### Tuning the mean nearest-neighbour distance of NbMoN2 (P-3m1) by shear strain between [1-100] and [0001]

We look for the shear strain between [1-100] and [0001] that brings the mean nearest-neighbour distance of NbMoN2 (P-3m1) to 2.148 Å, to within 0.001 Å, with PBEsol calculations run in VASP 6.6.1. The available settings are 0, +1.5, +3 and +4.5 %, and no others.

At 0 %, the first result is 2.178 Å. The first run used an end setting of the range and its result was too high, so only settings on one side remain. The next is +3 %, which gives 2.158 Å. A straight line through the last two results points to roughly +4.5 %. We take +4.5 %, the nearest setting available, and get 2.148 Å. The result is close enough to 2.148 Å, and the search ends here.

Below are the runs described above, in order of execution.

| strain (%) | mean nearest-neighbour distance (Å) |
|---|---|
| 0 | 2.178 |
| 3 | 2.158 |
| 4.5 | 2.148 |